### Tuning the mean nearest-neighbour distance of NiSi (Pnma) through the pressure

Using the unnamed code at the PBEsol level, I search for the pressure that brings the mean nearest-neighbour distance of NiSi (Pnma) to 2.230 Å, with a tolerance of 0.002 Å. I could only run calculations at 0, 5, 10, 15 and 20 GPa, so the answer is restricted to these settings.

A first calculation at 20 GPa results in 2.221 Å. At this point my result was too low. It is known that pressure usually brings the atoms closer together, so the next setting I chose was 15 GPa, and it yielded 2.229 Å. This matches the target of 2.230 Å within the tolerance, so I stopped the search after two runs.